## Matching a required effective hole mass within crystals of three elements

Which of 10 crystals of three elements has an effective hole mass of 0.48 mₑ, within 0.01 mₑ? The effective hole mass is calculated with LDA in VASP, one candidate at a time. Before these calculations, each structure was relaxed with PBE+D3(BJ).

Earlier calculations provide the minimum direct gap listed below for each candidate.

<table>
<tr><th>candidate</th><th>structure</th><th>minimum direct gap (eV)</th></tr>
<tr><td>In2SeS</td><td>P-3m1</td><td>0.342</td></tr>
<tr><td>W3MoS8</td><td>Pmm2</td><td>1.395</td></tr>
<tr><td>Mo3Se2S4</td><td>Cm</td><td>1.076</td></tr>
<tr><td>ScInSe3</td><td>P3m1</td><td>0.829</td></tr>
<tr><td>In2NCl</td><td>Pmn2_1</td><td>1.132</td></tr>
<tr><td>PtSnS4</td><td>C2/m</td><td>1.059</td></tr>
<tr><td>Hf3Se2S4</td><td>Cm</td><td>0.631</td></tr>
<tr><td>InBiSe3</td><td>R3m</td><td>0.740</td></tr>
<tr><td>W2SeS3</td><td>P2/m</td><td>1.288</td></tr>
<tr><td>HfPtS4</td><td>P2/m</td><td>0.798</td></tr>
</table>

For crystals of three elements, earlier results link a larger minimum direct gap to a larger effective hole mass in most cases. The choice follows this rule. For Mo3Se2S4, the first candidate, the effective hole mass is 0.75 mₑ. Too high. Next is a crystal with a smaller minimum direct gap: InBiSe3, at 0.740 eV. It gives 0.36 mₑ. Following a linear estimate, the target should lie at a minimum direct gap of about 0.843 eV. No remaining crystal is closer to this than ScInSe3, at 0.829 eV. Its result is 0.37 mₑ. The value falls short of the target, so the next candidate has a larger minimum direct gap. PtSnS4, at 1.059 eV, gives 0.48 mₑ. The result is within the tolerance. This crystal is the one sought, found after four runs.